Search over biaxial strain in the (001) plane for a chosen volume per atom in Cu3Ag3Sn2 (Amm2)

Aim: find the biaxial strain in the (001) plane at which Cu3Ag3Sn2 (Amm2) has a volume per atom of 17.205 Å³, within 0.002 Å³. Calculations with PET-OMat-S in UPET. Available settings for the runs: -0.8, 0, +0.8 and +1.6 %. No other values can be run.

Run 1, at +1.6 %, gives 17.210 Å³.

With the value too high, +0.8 % is taken next, since stretching a crystal usually gives it more volume. Obtained: 17.206 Å³.

The target was 17.205 Å³, and this result is within tolerance. Done.